## Finding the biaxial strain in its plane that gives GaSbBr6 (single layer) a chosen minimum direct gap

At which biaxial strain in its plane does the minimum direct gap of GaSbBr6 (single layer) reach 2.342 eV, to within 0.006 eV? Calculations with AM05 in SIESTA are used to find out. The crystal structures had been relaxed beforehand with another method, PBE. A run may be requested at 0, +1.5, +3 and +6 %, but not at any other setting.

Starting at 0 %, we obtain 2.268 eV.
With the first run already at an end of the range and its value too low, there was just one direction left to go. Moving that way to +1.5 % gave 2.306 eV.
A straight line through the last two runs reaches the target at about +2.9 %. The nearest available setting is +3 %, which gives 2.340 eV.
The value lies inside the tolerance, so the search finishes with three runs.